This section searches 11 crystals that contain niobium for one whose density is 5.3 g/cm³, within 0.1 g/cm³. Each candidate is calculated separately with PBEsol in GPAW 26.7.0. The following table gives the known mean atomic mass of every candidate.

```
candidate    structure  mean atomic mass (u)
Zr3Nb3Hg2          R32                   119
NbBC2             P3m1                    32
ScNbGe2           Amm2                    71
YNbO4            I-4m2                    41
Nb2CoO6       P4_2/mnm                    38
Li2NbVSe6         P4/m                    63
NbVGa6            C2/m                    70
Sr2NbBiTe6       P-3m1                   124
NbZn3       Cu3Au type                    72
Na2TaNbO6         P4/m                    42
Nb6AlSn           Pm-3                    88
```

The choice was guided by a trend found in earlier results for crystals that contain niobium: where the mean atomic mass is higher, the density is mostly higher as well.

For the first candidate, Na2TaNbO6, the density comes out as 5.8 g/cm³.

The result lies above the target, so NbBC2, whose mean atomic mass is lower at 32 u, is calculated next. It yields 5.3 g/cm³.

Its value lies within the tolerance, and it is thus the crystal sought.